I looked for an electron affinity of 3.655 eV, within 0.030 eV, among 9 films that contain sulfur. Each candidate was calculated in turn, using PBE in VASP 6.6.1. All crystal structures come from an earlier relaxation with r2SCAN. Below is what earlier calculations give for the band gap of each candidate.

| candidate | crystal structure | film | band gap (eV) |
|---|---|---|---|
| PbSbS2Br(100) | C2/m | 13.7 Å | 1.02 |
| AlCuS2(110) | I-42d | 7.4 Å | 1.85 |
| Zr2HfS6(11-20) | P-3m1 | 4.7 Å | 0.39 |
| ZrSO(101) | P4/nmm | 9.3 Å | 1.40 |
| BaNa2S2(11-20) | P-3m1 | 13.6 Å | 2.48 |
| MgCdSeS(11-20) | P3m1 | 8.3 Å | 2.34 |
| CdZnS2(11-20) | R3m | 11.8 Å | 1.85 |
| GaCuS2(110) | I-42d | 11.3 Å | 1.39 |
| Tl3AsSe2S(010) | Cm | 14.4 Å | 1.10 |

Earlier results help here. For films that contain sulfur, those with a larger band gap mostly show a smaller electron affinity. So the band gap guides the search.

First up was GaCuS2(110). The result was 3.945 eV.

That is too high, so I picked a crystal with a larger band gap: AlCuS2(110), at 1.85 eV. It gave 3.635 eV.

That matches 3.655 eV within the tolerance. This is the one. It took two runs.